The task: find the biaxial strain in the (001) plane at which Ga2Cd3SnO8 (Cm) has a minimum direct gap of 1.02 eV, within 0.01 eV. We calculate with r2SCAN+rVV10 in VASP. LDA supplies the relaxed structures on which these calculations rest. We restrict the search to -1.2, 0, +1.2 and +2.4 %, since these are the only settings at which a run is possible.

We begin at 0 %, which gives 1.06 eV. The result is above the target. To find the direction, we run at +2.4 % as well, and obtain 0.98 eV. We fit a straight line to the last two runs and read off about +1.2 %. The run at +1.2 %, nearest to that, gives 1.03 eV. That value lies close enough to the target, 1.02 eV, and we stop after three runs.